The aim is a maximum zone-centre phonon frequency without LO shift of 375.6 cm⁻¹, within 10.0 cm⁻¹, among 10 crystals that contain aluminium. Each candidate gets its own PET-OMat-S calculation in UPET 0.3.1. Known mean atomic mass for all candidates:

| candidate | structure | mean atomic mass (u) |
|---|---|---|
| Zr5Al2C3 | R-3m | 55 |
| Al2PN | Cm | 25 |
| AlCoNiPt | Pmmm | 85 |
| Al12CuRu | Amm2 | 35 |
| AlIn2Cu3O6 | C2/m | 45 |
| Al2In2BN5 | R3m | 36 |
| NbAlSe2O2 | Cmmm | 52 |
| TiMnAlPt | F-43m | 81 |
| Y3Ti3Al2C2 | P4mm | 49 |
| Sc3Al2InN6 | P31m | 32 |

Earlier results for crystals that contain aluminium show that those with a higher mean atomic mass mostly have a lower maximum zone-centre phonon frequency without LO shift. This guides the choice among the candidates.

The search starts with Y3Ti3Al2C2, whose maximum zone-centre phonon frequency without LO shift comes out at 682.9 cm⁻¹.

Too high. Next is AlCoNiPt, which has a higher mean atomic mass (85 u), giving 305.5 cm⁻¹.

A linear estimate from the last two results places the target near a mean atomic mass of 78 u. The closest remaining candidate is TiMnAlPt (81 u), which gives 316.4 cm⁻¹.

The result lies below the target, so the search moves to a lower mean atomic mass. Zr5Al2C3, at 55 u, gives 590.1 cm⁻¹.

Search closed without a result. The target was 375.6 cm⁻¹, and from the completed runs and the search rule the mean atomic mass needed falls between 55 u and 81 u. For the candidates still untried, every mean atomic mass lies outside that range. TiMnAlPt's result of 316.4 cm⁻¹ came closest.